# Searching among crystals that contain tin for a prescribed Young's modulus

Among 10 crystals that contain tin, a crystal with a Young's modulus of 115 GPa within 8 GPa is sought. The candidates are calculated one after another with SevenNet-0 in SevenNet.

Values of the mean nearest-neighbour distance are available from earlier calculations for all candidates and are collected in the table below.

\begin{tabular}{lr}
\hline
candidate & mean nearest-neighbour distance (Å) \\
\hline
Ti5SnC6 (C2/m) & 2.170 \\
Zr2SnC (P6\_3/mmc) & 2.520 \\
Sc3Cd2AgSn3 (Amm2) & 2.892 \\
Sr2ZrSnO6 (C2/m) & 2.180 \\
NiAgSn2 (P-3m1) & 2.662 \\
SiGeSnO6 (Cc) & 1.733 \\
Ti3SnPb2O9 (P-3m1) & 2.141 \\
Cd4SiSnO8 (C2/m) & 1.999 \\
SnTeO4 (Cmmm) & 2.127 \\
SrCa6Sn (P4/mmm) & 3.594 \\
\hline
\end{tabular}

The choice of candidates was guided by earlier results for crystals that contain tin, according to which those with a larger mean nearest-neighbour distance mostly show a lower Young's modulus. Calculation of SrCa6Sn as the first candidate yields 19 GPa. The value is too low, and Sc3Cd2AgSn3, having a smaller mean nearest-neighbour distance of 2.892 Å, is therefore examined. It gives 12 GPa. Against the expected trend, Sc3Cd2AgSn3 gives a value further from the target. Evidently the mean nearest-neighbour distance is not the sole factor, and further candidates are examined. To raise the result, a crystal with a smaller mean nearest-neighbour distance is selected: Sr2ZrSnO6 (2.180 Å). Its calculation yields 188 GPa. A straight line through the last two results places the target at a mean nearest-neighbour distance of about 2.475 Å. Of the remaining candidates, Zr2SnC comes nearest (2.520 Å) and gives 117 GPa. The target of 115 GPa is reached within the tolerance, and the search was completed after four runs with this crystal.